### Matching a wanted band gap among crystals of four elements

Among 15 crystals of four elements, we look for one with a band gap of 3.06 eV, within 0.20 eV. The band gap is calculated with mBJ in VASP 6.6.1 for one candidate after another. Before these calculations, the structures were relaxed with a different method, PBEsol. Before any calculation, we already know the mean atomic mass of each candidate, as listed below.

```
candidate    structure  mean atomic mass (u)
GaInB2N4           I-4                    33
Al2GaInN4          I-4                    37
LiZnPSe4           I-4                    60
Cs2NaBiF6       P4/mmm                    61
Na2Sb2TeSe3         Pm                    82
SrSn2PbO6       P4/mmm                    63
Cd4Te2SeS         Pmm2                   102
Sr2ZrSnO6         I4/m                    48
InNi2SbO6           R3                    45
KLaZr2O6         Fm-3m                    46
Li2TaNbO6           C2                    38
ZnHgSeS           P3m1                    94
Li2ZrWO6            R3                    38
Cu2GeSnO6           R3                    41
In4Te2SeS         Fmm2                   103
```

For crystals of four elements, earlier results suggest that mean atomic mass and band gap mostly move in opposite directions. A candidate with a higher mean atomic mass is therefore likely to have a smaller band gap, and we choose accordingly.

First we calculate InNi2SbO6 and find 2.11 eV. This is too low, so we turn to a crystal with a lower mean atomic mass: GaInB2N4, whose mean atomic mass is 33 u. It gives 3.61 eV. Joining the last two results by a straight line, we expect the target at a mean atomic mass near 37 u. The closest remaining candidate is Al2GaInN4 (37 u), which gives 3.12 eV. This is the crystal we were looking for, and the search ends here after three runs.